## Using biaxial strain in the (100) plane to steer Si3Ge3Sn2 (Cm) toward a chosen strain normal to the plane

Target: a strain normal to the plane of -1.5 % for Si3Ge3Sn2 (Cm), with a tolerance of 0.2 %. The setting to vary is the biaxial strain in the (100) plane, and the calculations use GFN1-xTB in tblite 0.8.0. We can only run the calculations at -1.6, -0.8, +0.8 and +1.6 %.

The first run, at -0.8 %, gives 0.8 %. Our value is too high, and a crystal that is stretched in a plane usually gets thinner across it. The search therefore moves to +0.8 %, where we get -0.8 %. A straight line through the last two runs reaches the target at about +1.50 %. The nearest available setting is +1.6 %, which gives -1.5 %. That result is close enough to the target of -1.5 %, and we stop after three runs.

All runs so far are collected in the following table, in chronological order.

| strain (%) | normal strain (%) |
|---|---|
| -0.8 | 0.8 |
| 0.8 | -0.8 |
| 1.6 | -1.5 |